Goal: a volume per atom of 28.50 Å³ (within 0.03 Å³) for CaMg2Sb2 (P-3m1), reached by changing the biaxial strain in the (0001) plane. Calculations were done with PET-OMat-S in UPET. Calculations could be set up at -1.5, -1, -0.5 and 0 % and at no other settings.

The search began at 0 %. The result was 28.88 Å³.

Because stretching a crystal usually gives it more volume and the last result was too high, the next setting followed directly: -1 %. Its run gave 28.50 Å³.

This was close enough to 28.50 Å³, which ended the search after two runs.